Calculations with LDA in GPAW 26.7.0 are used to find the biaxial strain in the (001) plane at which PdPtSe2S2 (P2_1/c) attains a minimum direct gap of 0.722 eV, to within 0.005 eV. The crystal structures were relaxed beforehand with PBEsol. Calculations are available only at the settings -0.8, 0, +0.8 and +1.6 %.

A first calculation at −0.8 % yields 0.659 eV. The value from the first run, made at the end of the available range, is too low. The search accordingly moves to the settings that remain on one side, beginning with 0 %, which gives 0.695 eV. The last two runs, joined by a straight line, point to roughly +0.60 %. At +0.8 %, the closest setting that can be used, the result is 0.725 eV. This satisfies the tolerance, which concludes the search.